Out of 9 crystals of space group R3m, we want the one with a minimum direct gap of 2.9 eV, within 0.1 eV. Candidates are calculated in turn with r2SCAN+rVV10, using VASP. Structure relaxation was done first, with PBEsol, and the values here build on those structures. This table gives the known mean atomic mass for every candidate.

```
candidate  mean atomic mass (u)
Zn5Se2S3                  58.10
Mg3HgTe4                  97.99
Si9Ge                     32.54
Zn2TeS                    72.60
Si2GeSn                   61.88
ZnHgSeS                   94.25
GeSnTeS                   87.75
Zn3GaInO6                 43.33
Ca3AsPO8                  27.24
```

Earlier results for crystals of space group R3m show that those with a higher mean atomic mass mostly have a smaller minimum direct gap. We use this to choose the next candidate.

First up is GeSnTeS, which gives 0.2 eV. The result falls short, so we pick Zn3GaInO6, whose mean atomic mass is lower at 43.33 u. We get 1.5 eV. Too low. We move to a lower mean atomic mass and take Ca3AsPO8, with 27.24 u, which gives 5.1 eV. A linear estimate through the last two points suggests a mean atomic mass near 37.07 u. Si9Ge, with 32.54 u, is the nearest candidate left, and it gives 1.7 eV. After four runs, the picture is this: the rule points to a mean atomic mass somewhere from 27.24 u to 32.54 u, and we have no untried candidate inside that range. The nearest result came from Si9Ge, with 1.7 eV.